### Electron affinity across sheets that contain tellurium: looking for a match to the target

The goal here is to find, among 10 sheets that contain tellurium, one with an electron affinity of 4.66 eV, within 0.02 eV. Candidates were calculated one after another with LDA in VASP. The geometries used here come from an earlier relaxation with r2SCAN+D3(BJ), not with the method that produced the tabulated values.

The band gap of each candidate is known from earlier calculations and listed below.

```
candidate,form,band gap (eV)
ThTe2I2,single layer,1.414
Bi3SbTe6,2 layers,0.537
ThTe3,2 layers,0.591
MoTe4Br,single layer,1.060
Bi4Sb2Te9,2 layers,0.467
In2TeSe,2 layers,0.966
Ga4TeSe3,2 layers,1.133
Mo2TeS3,2 layers,1.098
GeBiTe3,2 layers,0.609
SiSbTe3,4 layers,0.524
```

The choice is guided by earlier results for sheets that contain tellurium. In these, crystals with a larger band gap mostly have a smaller electron affinity.

The search begins with Bi4Sb2Te9, which gives 4.75 eV. Too high, so we looked for a larger band gap. The choice is ThTe3, whose band gap is 0.591 eV, and the result is 5.12 eV. Contrary to the rule of thumb, ThTe3 took the value further from the target. The band gap is evidently not the only factor, so the search carries on. Since the value is too high, the next candidate should have a larger band gap. That is Ga4TeSe3, at 1.133 eV, and it yields 4.25 eV. A straight-line estimate through the last two results lands at a band gap of about 0.878 eV. Since In2TeSe, at 0.966 eV, is closest among the rest, it was run next and gave 4.36 eV. Below the target, so the search turns to a smaller band gap. For GeBiTe3, with a band gap of 0.609 eV, the result is 4.65 eV. So this is the crystal we were after, and no further candidates need checking.